For TaNbCN (Pmm2), the strain along [010] under uniaxial stress is changed until the density is 10.998 g/cm³, within 0.020 g/cm³. All runs are done with PBE in VASP. Only the values -2, -1, 0, +1 and +2 % can be sampled in the calculations.

The starting point is 0 %. It gives 11.073 g/cm³. The last value was too high. It is known that stretching a crystal usually lowers its density. This points to +2 % as the next setting. The run gave 10.922 g/cm³.

A linear estimate from the last two runs puts the target near +1.0 %. The closest setting is +1 %. It gives 10.997 g/cm³. This meets the target of 10.998 g/cm³ within the tolerance. The search ends.